For In4SbAs3 (P-43m), the goal is a mean nearest-neighbour distance of 2.687 Å within 0.001 Å, and PBEsol calculations in GPAW are used to find the biaxial strain in the (001) plane that achieves it. Only the settings 0, +1, +2 and +3 % were available for the calculations, and any answer must be drawn from them.

At 0 %, the initial run gives 2.665 Å. The value so far was too low. Because stretching a crystal usually moves its atoms apart, the next run used +2 %, which gave 2.679 Å. The straight line through the two latest points crosses the target at about +3.1 %, and the nearest available setting, +3 %, yields 2.687 Å. This lies within the tolerance, so the search ends here.

The following table summarizes each of the runs described above, listed in the order they were made.

| strain (%) | mean nearest-neighbour distance (Å) |
|---|---|
| 0 | 2.665 |
| 2 | 2.679 |
| 3 | 2.687 |